This search targets a formation energy of -1.028 eV/atom (within 0.100 eV/atom) among 10 crystals of 5 elements. I calculate candidates one by one with PBE in VASP 6.6.1.

For each candidate, earlier calculations provide the mean nearest-neighbour distance, which I list below.

```
candidate,structure,mean nearest-neighbour distance (Å)
Al3In3Bi2SbAs3,Cm,2.666
BaSrHfTiO6,P4/nmm,2.175
Sc2AlIn2BN6,Cm,1.862
BaSr2MgGe2O8,P-3m1,1.954
Al2In2SbAs2P,Pm,2.514
Al2GaIn2As4P,Cm,2.489
AlGaIn2Cd2O8,C2/m,2.044
SrZrTiPbO6,F-43m,2.166
Mg3Zn2CdSe3S3,Cm,2.465
NaLiSc4Au2O8,P-1,2.032
```

Since earlier results for crystals of 5 elements mostly pair a larger mean nearest-neighbour distance with a higher formation energy, I use the mean nearest-neighbour distance to pick which candidate to try.

SrZrTiPbO6 is calculated first and gives -2.802 eV/atom.

With the result below the target, I move to Al2In2SbAs2P, whose mean nearest-neighbour distance of 2.514 Å is larger. The calculation gives -0.290 eV/atom.

A linear estimate from the last two points gives a mean nearest-neighbour distance of about 2.412 Å. I therefore calculate Mg3Zn2CdSe3S3, with 2.465 Å the closest remaining, and get -0.985 eV/atom.

This crystal is the one sought, as its value is close enough to -1.028 eV/atom to meet the tolerance.